### Searching among crystals that contain germanium for a crystal with a prescribed Debye temperature

The aim of this numerical experiment is to find, among 10 crystals that contain germanium, one whose Debye temperature is 488.1 K within 20.0 K. The Debye temperature is calculated with PBEsol in VASP, one candidate at a time. For every candidate the mean atomic mass is known in advance, and it is given in the table below.

```
candidate,structure,mean atomic mass (u)
Ti2TaGe6,C222,79
PdGe2,fluorite,84
Ta2SiGe,Pmm2,116
WSiGe,P4/mmm,95
Mg2GeO4,P-3m1,26
SiGe2PbO8,Cmmm,42
Ge3N4,Fd-3m,39
HfPtGe,half-Heusler,149
MoSiGe,P4/nmm,66
GeSn,Pmma,96
```

Since earlier results for crystals that contain germanium show a lower Debye temperature mostly accompanying a higher mean atomic mass, this relation serves as a guide in the search. As the first candidate we take HfPtGe. Its Debye temperature comes out at 282.1 K. To raise the value toward the target, a crystal with a lower mean atomic mass is chosen next: Ta2SiGe, at 116 u, which gives 285.9 K. This is too low, so the next candidate should have a lower mean atomic mass. We choose Ti2TaGe6, whose mean atomic mass is 79 u, and obtain 474.8 K. This crystal thus meets the target within the tolerance, which concludes the search after three runs.